We look for the biaxial strain in the (010) plane that brings the density of Ba2ScTaO6 (Pmm2) to 7.278 g/cm³ within 0.010 g/cm³, using PBEsol in ABINIT. The set of possible settings consists of -3, -2, -1 and 0 % and nothing in between.

The first run, at 0 %, gives 7.181 g/cm³. The current result is too low. We use the fact that stretching a crystal usually lowers its density and choose -1 % as the next setting. This run gives 7.279 g/cm³. We accept this result, since it falls within the tolerance around the target 7.278 g/cm³. The search ends after two runs.